Setting the mean nearest-neighbour distance of Hf2Ti7 (Amm2) by varying the strain along [100] under uniaxial stress

Using LDA in GPAW, we search for the strain along [100] under uniaxial stress at which the mean nearest-neighbour distance of Hf2Ti7 (Amm2) equals 2.6560 Å, give or take 0.0005 Å. Calculations are available only at 0, +1, +2 and +3 %, so the answer has to be one of these settings.

We begin at 0 % and obtain 2.6456 Å. Because stretching a crystal usually moves its atoms apart and the current value is too low, the search moves to +2 %. The result there is 2.6558 Å. Since this is within the tolerance of the target value, the search is complete after two runs.